Goal: a minimum direct gap of 0.617 eV for GeSnSb4Te8 (single layer), within 0.008 eV, set by biaxial strain in its plane. All runs are PBEsol calculations in GPAW 26.7.0. The answer must come from runs at 0, +1, +2 and +4 %, since these are the only settings that can be computed.

A first calculation at 0 % yields 0.783 eV. The first run already used a setting at the end of the range, and its value came out too high. That leaves only the settings on one side of it, so the next run uses +1 %. It gives 0.725 eV.

The last two runs, joined by a straight line, meet the target at roughly +2.9 %. The next run is at +2 %: 0.698 eV. A straight-line estimate gives about +5.0 %. The nearest setting, +4 %, yields 0.621 eV. With this result inside the tolerance, the search ends. It took four runs.